# Which of the films that contain arsenic has the wanted electron affinity

Which of 11 films that contain arsenic has an electron affinity of 3.3 eV, within 0.1 eV? We calculate the electron affinity for one candidate at a time, using PBEsol in SIESTA 5.4.2. The atomic positions and cell shapes had already been relaxed with PBE. The present calculations start from those structures. The band gap of each candidate has been calculated before. These results are collected below.

| candidate | crystal structure | film | band gap (eV) |
|---|---|---|---|
| CdHgAsI(11-20) | R3m | 4.6 Å | 2.196 |
| Al5As2P3(100) | – | 8 Å, As at the surface | 1.279 |
| Al4Ga2Sb3As3(100) | – | 8 Å, Sb at the surface | 0.588 |
| Al2Ga3SbAs4(010) | Imm2 | 4.1 Å | 1.219 |
| AlGaAsN(11-20) | R3m | 7.1 Å | 0.793 |
| GaInAsP(11-20) | R3m | 4.1 Å | 1.796 |
| GaInAsN(11-20) | P3m1 | 3.7 Å | 1.378 |
| GaInSbAs(11-20) | P3m1 | 6.6 Å | 0.771 |
| AlIn2As2N(100) | Imm2 | 7.7 Å | 0.169 |
| Al5SbAsP3(100) | – | 8 Å, Sb at the surface | 1.164 |
| Al3Ga2As5(11-20) | R3m | 4.1 Å | 1.832 |

A trend from earlier results guides the choice. Among films that contain arsenic, those whose band gap is larger mostly have an electron affinity that is smaller.

The first candidate is Al5As2P3(100), which gives 4.2 eV.

Too high. To bring the value down, we move to a larger band gap. The next candidate is CdHgAsI(11-20) with 2.196 eV, and it gives 3.3 eV.

The result lies within the tolerance, so we have found the crystal we wanted after two runs.